# Search over biaxial strain in the (001) plane for a target minimum optical phonon frequency of WSi2 (I4/mmm)

To find the biaxial strain in the (001) plane giving WSi2 (I4/mmm) a minimum optical phonon frequency of 250.02 cm⁻¹ (tolerance 2.00 cm⁻¹), a series of PBEsol calculations was run in GPAW. Settings other than 0, +1, +2 and +3 % cannot be run.

The first run, at 0 %, gives 262.33 cm⁻¹.

Because the first run was made at an end setting and gave a value above the target, the search can continue on one side only. The next run uses +2 % and gives 237.78 cm⁻¹.

The linear estimate is +1.0 %. The next run is therefore at +1 %, and it gives 250.26 cm⁻¹.

This meets the target of 250.02 cm⁻¹ within the tolerance, and the search stops here.